## Tuning the in-plane stress of VPtTe4 (P2/m) through the biaxial strain in the (001) plane

Our aim is to find the biaxial strain in the (001) plane at which VPtTe4 (P2/m) has an in-plane stress of -1.4 GPa, within 0.1 GPa. To this end we carry out a series of PBE+D3(BJ) calculations in GPAW 26.7.0. The calculations, however, can be carried out only at -2, -1, +1 and +2 %, so any answer has to come from among these settings.

Starting at +2 %, we obtain 1.1 GPa.

To correct a value that is too high, we use the fact that more stretching needs more tensile stress. It points to +1 % as the next setting, for which we find 0.6 GPa.

A straight line through the last two runs reaches the target at about -3.0 %. The nearest available setting is -2 %, which gives -1.4 GPa.

That falls within the tolerance, so no further runs are needed, and the search is complete after three runs.